At which biaxial strain in the (001) plane does the density of LaIrSi3 (I4mm) come to 7.81 g/cm³, to within 0.02 g/cm³? Calculations with r2SCAN in the unnamed code are used to answer this. Calculations are available only at the following settings: -3, -2, -1 and 0 %.

The initial setting is 0 %, and the corresponding result is 7.60 g/cm³.
So far the result is too low. It is known that stretching a crystal usually lowers its density. The search therefore moves to -2 %, which yields 7.80 g/cm³.
The search concludes after two runs: at -2 % the 7.81 g/cm³ target is met, with 7.80 g/cm³.